Which of 10 films with (100) faces that contain arsenic has a work function of 4.47 eV, within 0.04 eV? We calculate the work function with PBEsol in VASP, one candidate at a time.

The table below lists the mean nearest-neighbour distance of every candidate, taken from earlier calculations.

<table>
<tr><th>candidate</th><th>crystal structure</th><th>film</th><th>mean nearest-neighbour distance (Å)</th></tr>
<tr><td>BaNi2As2(100)</td><td>I4/mmm</td><td>4.1 Å</td><td>2.4325</td></tr>
<tr><td>SrPd2As2(100)</td><td>I4/mmm</td><td>4.4 Å</td><td>2.5505</td></tr>
<tr><td>Sr4As2O(100)</td><td>I4/mmm</td><td>7.2 Å</td><td>2.7267</td></tr>
<tr><td>SrMnCuAs2(100)</td><td>I-4m2</td><td>6.0 Å</td><td>2.5338</td></tr>
<tr><td>NiAs2(100)</td><td>Pnnm</td><td>4.7 Å</td><td>2.2427</td></tr>
<tr><td>BiAs(100)</td><td>–</td><td>11 Å, As at the surface</td><td>2.7047</td></tr>
<tr><td>PdPtAs4(100)</td><td>P-1</td><td>12.6 Å</td><td>2.4265</td></tr>
<tr><td>Mn3CuAs2(100)</td><td>–</td><td>7 Å, Cu at the surface</td><td>2.4050</td></tr>
<tr><td>NiRhAs(100)</td><td>P4/nmm</td><td>5.3 Å</td><td>2.3532</td></tr>
<tr><td>AlGa2Sb2As(100)</td><td>I-4m2</td><td>5.3 Å</td><td>2.7264</td></tr>
</table>

The choice follows a trend from earlier results for films with (100) faces that contain arsenic: those with a larger mean nearest-neighbour distance mostly have a smaller work function.

A first calculation for NiAs2(100) yields 4.80 eV.

Since the value is too high, we choose NiRhAs(100), with a larger mean nearest-neighbour distance of 2.3532 Å. The calculation gives 4.95 eV.

Against the rule of thumb, NiRhAs(100) takes us further from the target. The mean nearest-neighbour distance does not decide the outcome alone. A larger mean nearest-neighbour distance should bring the value down, so we try SrMnCuAs2(100) (2.5338 Å) and find 3.86 eV.

A linear estimate gives a mean nearest-neighbour distance of about 2.4327 Å. BaNi2As2(100) comes nearest among the remaining candidates, with 2.4325 Å, and its result is 4.48 eV.

So the search ends here, with the crystal it looks for.